**Target minimum direct gap of MgGa2O4 (spinel): determination of the biaxial strain in the (001) plane**

The biaxial strain in the (001) plane is sought at which MgGa2O4 (spinel) has a minimum direct gap of 3.128 eV within 0.007 eV. Each run is a PBE calculation in VASP 6.6.1. The accessible settings are limited to -2, -1, 0, +1 and +2 %.

The search begins at 0 %, giving 3.092 eV. The result falls short of the target, and one run cannot show the way, so a run at +2 % follows. It yields 2.926 eV. Wrong direction. The next run, on the other side at -1 %, gives 3.112 eV. The change went the right way but not far enough. At -2 %, further on, the result is 3.130 eV. With 3.130 eV at -2 %, the target is reached after four runs.